## Searching crystals that contain lead for a target minimum direct gap

This page follows a search among 12 crystals that contain lead for a minimum direct gap of 7.0 eV, within 0.1 eV. Each candidate gets its own PBE0@PBE calculation in GPAW 26.7.0. All structures come from a prior relaxation with r2SCAN. We start from the mean atomic mass, already known for all candidates:

| candidate | structure | mean atomic mass (u) |
|---|---|---|
| Ba2PbO4 | Pbam | 78.0 |
| HfPbO3 | cubic perovskite | 86.7 |
| CdPb3Se4 | C2/m | 131.2 |
| ZnPbS2 | P-4m2 | 84.2 |
| CsPbCl3 | cubic perovskite | 89.3 |
| SrHf2PbO6 | P4/mmm | 74.8 |
| ZrAl2PbO6 | R32 | 44.8 |
| BaHf2PbO6 | Amm2 | 79.8 |
| Al2PbB2O7 | R32 | 32.9 |
| Al2SnPbO6 | I-42m | 47.6 |
| PbSb2O6 | P-31m | 60.7 |
| Cs2GePbO4 | C2 | 76.2 |

Among crystals that contain lead, a higher mean atomic mass mostly goes with a smaller minimum direct gap, according to earlier results. This guides which candidate we try. We begin with ZrAl2PbO6 and obtain a minimum direct gap of 5.1 eV. Since the value is too low, we try Al2PbB2O7, which has a lower mean atomic mass (32.9 u). It gives 7.0 eV. This crystal meets the target of 7.0 eV, so the search ends after two runs.